Using PET-MAD-S 1.6 in UPET 0.3.1, candidates from 8 crystals of two elements are calculated one after another until one has a longitudinal speed of sound of 6.869 km/s, within 0.060 km/s.

The volume per atom of each candidate, known from earlier calculations:

| candidate | volume per atom (Å³) |
|---|---|
| Ta3W4 (R3) | 16.729 |
| Na5Li (P-3m1) | 35.280 |
| Pd3Sn (Cu3Au type) | 16.054 |
| HfAl (P4/mmm) | 18.410 |
| Nb3W2 (Fmmm) | 17.264 |
| LaBi (rock salt) | 36.845 |
| YN (NiAs type) | 14.997 |
| Ti3Pd2 (I4/mmm) | 16.035 |

Among crystals of two elements, a larger volume per atom has mostly gone with a lower longitudinal speed of sound in earlier results, and the choice follows this.

First: Ta3W4, with a longitudinal speed of sound of 4.093 km/s. Too low. Next comes YN, with a smaller volume per atom of 14.997 Å³, giving 6.838 km/s. This is the crystal the search was for, and no further candidate is checked.